At which share of Se replaced by S does the mean nearest-neighbour distance of Cu2HgSnSe4 (I-42m) reach 2.353 Å, within 0.005 Å? Calculations with PBEsol in GPAW 26.7.0 are used to find out. Results can be obtained at 0, 25, 50, 75 and 100 %, but not at intermediate settings.

Run one is made at 50 % and gives 2.373 Å. This is too high, and one run does not show which direction to take. A second run at 0 % gives 2.455 Å. That step moved away from the target, so the search turns to 100 %, on the opposite side. The result is 2.340 Å. The target is bracketed by the runs at 50 % and 100 %. The run at 75 %, which lies between them, gives 2.352 Å. This is within the tolerance, and the search ends. Exactly 2.353 Å would correspond, by interpolation, to about 73.8 %.